Finding the pressure that gives GePbO2 (Cm) the wanted minimum direct gap

Let's find which pressure brings the minimum direct gap of GePbO2 (Cm) to 1.464 eV, within 0.010 eV. The calculations use LDA in GPAW 26.7.0. We took the structures as relaxed with rev-vdW-DF2 and then ran the calculations on them. Runs exist for 0, 0.5, 1 and 2 GPa. Those are the only settings we can pick from.

At 0 GPa, the first calculation comes out at 1.625 eV. So the opening run was at the edge of the range, and it gave too high a value. There is no room to go further out, which means every remaining candidate is on one side. We take 1 GPa next and get 1.462 eV. That meets the target of 1.464 eV within the tolerance. The search took two runs in total.